I want the volume per atom of MnFeGe4 (I422) to come to 14.474 Å³, within 0.030 Å³, and I search for the biaxial strain in the (100) plane that achieves this with SevenNet-l3i5 calculations in SevenNet. Runs are available at -2, -1, 0, +1 and +2 % and at no other setting.

The first calculation is at −2 %. It gives 14.335 Å³. The current result is too low. I use the fact that stretching a crystal usually gives it more volume to choose the side, and run −1 %. The result is 14.459 Å³. That is close enough to 14.474 Å³, and the search ends.